The target is a minimum direct gap of 3.893 eV for Sc2GaInO6 (R3), with a tolerance of 0.009 eV. We vary the biaxial strain in the (0001) plane and compute each setting with LDA in Quantum ESPRESSO. A relaxation with PBEsol precedes these calculations and fixes the structures. We restrict the calculations to the settings -2.25, -1.5, -0.75 and 0 %, since the setup admits no others.

At 0 %, the first calculation yields 3.819 eV. With the first setting at the edge of the range and its value too low, the search has only one direction to go. It proceeds to −1.5 %, which gives 3.952 eV.

A straight line through the two latest runs points to about −0.83 %. The closest available setting, −0.75 %, returns 3.891 eV. That meets the tolerance, so no further run is needed.